We want to find the biaxial strain in the (001) plane at which Sn (I4_1/amd) has a Fermi velocity of 12.840 ×10⁵ m/s, give or take 0.020 ×10⁵ m/s. The runs use revTPSS in VASP. The geometries going into these calculations come from a prior relaxation with PBEsol. You can choose from -2, -1, 0, +1 and +2 %. Other settings cannot be run.

Running at −1 % first, we obtain 13.164 ×10⁵ m/s. Too high so far. A second run at −2 % will show which direction to take, and it gives 13.166 ×10⁵ m/s. The step took us in the wrong direction, so the next run is at 0 %, on the opposite side. The result is 13.130 ×10⁵ m/s. We are getting closer but are not there yet, so we continue to +1 % and obtain 13.015 ×10⁵ m/s. Going by a straight line through the two latest results, the target should be at roughly +2.5 %. So we take +2 %, the nearest available, and obtain 12.842 ×10⁵ m/s. This is within the tolerance of the target, so the search stops here.